**Looking for the right longitudinal speed of sound among crystals that contain magnesium**

Out of 9 crystals that contain magnesium, which one comes to a longitudinal speed of sound of 5.11 km/s, within 0.10 km/s? We check the candidates one after another with SevenNet-l3i5 in SevenNet. We can start from earlier results, which give the following values of volume per atom for the candidates.

```
candidate       structure  volume per atom (Å³)
RbKMg2F6           P4/mmm                  13.7
Mg14SiAs             Amm2                  21.9
MgZnGe4O10           Amm2                  11.1
MgSnO3                R32                  11.7
MgZnIn4O8           F-43m                  13.3
Ba3Mg2ZnB3O9F3         R3                  14.1
MgZnTeSe             Pmm2                  28.6
Mg2Cd3Te4Se            Cm                  34.1
MgSiN2               P3m1                  11.2
```

Earlier results for crystals that contain magnesium offer a useful guide: those with a larger volume per atom mostly have a lower longitudinal speed of sound.

First up is MgZnGe4O10, and its longitudinal speed of sound is 7.04 km/s. That is too high, so the next pick has a larger volume per atom: Mg14SiAs, at 21.9 Å³. It gives 4.60 km/s. The result is below the target, so we turn to a crystal with a smaller volume per atom, namely Ba3Mg2ZnB3O9F3 (14.1 Å³), which gives 5.30 km/s. After three runs, the search comes up empty. Going by the results so far and the rule that guided the search, the crystal we want should have a volume per atom between 14.1 Å³ and 21.9 Å³, yet none of the remaining candidates falls in that window. The closest result was that of Ba3Mg2ZnB3O9F3, at 5.30 km/s.